This section looks for the biaxial strain in the (001) plane at which the maximum zone-centre phonon frequency without LO shift of P3N5 (Imm2) comes to 1211.0 cm⁻¹ (to within 2.0 cm⁻¹). The calculations use LDA in VASP. The choice of settings is limited to -3.6, -2.4, -1.2 and 0 %, and no further values can be calculated.

We begin at -1.2 %, which gives 1184.6 cm⁻¹. The value is too low. A single run cannot tell us in which direction to move, so we try -3.6 % next, which gives 1211.5 cm⁻¹. The result falls within the tolerance, so no further runs are needed. In all, two runs were made.